# Finding the biaxial strain in the (001) plane that gives ZrHfO4 (Pmmn) the wanted band gap

This memo tracks a search on ZrHfO4 (Pmmn). The biaxial strain in the (001) plane is varied until the band gap is 7.13 eV within 0.03 eV. All runs use GLLB-SC in GPAW. The input structures had already been relaxed using PBE. The run grid is fixed at -1.6, -0.8, 0, +0.8 and +1.6 %. Points between these settings cannot be run.

At 0 %, the first calculation gives 7.34 eV. Above target. We try +1.6 % to learn which way to move. It gives 6.94 eV. The last two points, joined by a straight line, hit the target near +0.84 %. Next run: +0.8 %. Result: 7.14 eV. This falls within the tolerance, and the search is done.